### Finding the biaxial strain in the (100) plane that gives Mg2AlCuSe4 (I-42m) a target strain normal to the plane

This search looks for the biaxial strain in the (100) plane that brings the strain normal to the plane of Mg2AlCuSe4 (I-42m) to -4.441 % within 0.400 %, using the unnamed code with PBEsol. Only the following settings are available for runs: -3, -1.5, +1.5 and +3 %.

We start at -1.5 % and get 2.028 %. We know that a crystal that is stretched in a plane usually gets thinner across it. With the current value too high, the workflow steps to +3 % and obtains -4.249 %. Since the value is within the tolerance, the workflow stops at this point.